## The hunt for a set mean nearest-neighbour distance among crystals that contain germanium

Among 13 crystals that contain germanium, the aim is one with a mean nearest-neighbour distance of 2.29 Å, give or take 0.04 Å. The mean nearest-neighbour distance is calculated with SevenNet-l3i5 in SevenNet for one candidate after another.

Already on hand for all candidates is the mean atomic mass, given below.

```
candidate              mean atomic mass (u)
WMo2Si2Ge4 (C2/m)                     80.27
GeBi2Te2Se2 (Imm2)                   129.10
Zn2Co2Ru2SiGe (P-4m2)                 68.94
SiGe5N8 (R-3m)                        35.95
ZrHfGe2O8 (Cm)                        45.25
ZnRu2Ge (P4/mmm)                      85.04
CoGe (P6_3/mmc)                       65.78
HgGeH6 (Fm-3m)                        34.91
TiPdGe (P4/nmm)                       75.64
GeCO4 (P4/nbm)                        24.77
PdPtGe2 (Pmc2_1)                     111.69
Fe4Ge7Sn (Amm2)                       70.88
HfSi2GeO8 (I-4m2)                     36.27
```

Among crystals that contain germanium, a higher mean atomic mass has mostly gone together with a larger mean nearest-neighbour distance in earlier results, and that pattern guides the search. A calculation for Zn2Co2Ru2SiGe opens the search and yields 2.53 Å. Since the value is above the target, ZrHfGe2O8 follows, its mean atomic mass of 45.25 u being lower. It returns 1.88 Å. A linear estimate aims at a mean atomic mass of about 60.19 u, and CoGe, at 65.78 u, is the nearest candidate remaining. It gives 2.31 Å. That matches the target of 2.29 Å, so this crystal is the one sought.